The question: which of 12 crystals that contain tantalum has a density of 16.5 g/cm³, within 0.3 g/cm³? The density is calculated with EAM in LAMMPS, one candidate at a time. Each candidate's mean atomic mass is known in advance, as follows:

| candidate | mean atomic mass (u) |
|---|---|
| TaWMo2 (Heusler) | 139 |
| Ta3Ni (Cu3Au type) | 150 |
| TaMo3 (Immm) | 117 |
| TaWMo10 (I4/mmm) | 110 |
| TiTaW2 (P4mm) | 149 |
| Ta5Mo3 (R32) | 149 |
| Ta2WMo2 (I4mm) | 148 |
| TiTaCu (P4/nmm) | 97 |
| TiTaCo (P3m1) | 96 |
| TaW2Mo (Cmm2) | 161 |
| Ta6Co7 (R-3m) | 115 |
| Ta3W4 (R3) | 183 |

Earlier results on crystals that contain tantalum help here. Where the mean atomic mass is higher, the density is mostly higher. The next candidate is chosen on this basis. Starting with Ta5Mo3, we obtain 14.3 g/cm³. We are below the target. We pick a crystal with a higher mean atomic mass. That is Ta3W4, with 183 u, and it gives 18.2 g/cm³. The linear estimate from the last two results is a mean atomic mass of about 168 u. Among the remaining candidates, TaW2Mo is nearest, with 161 u. The result is 16.5 g/cm³. This crystal is the one sought. The search took three runs.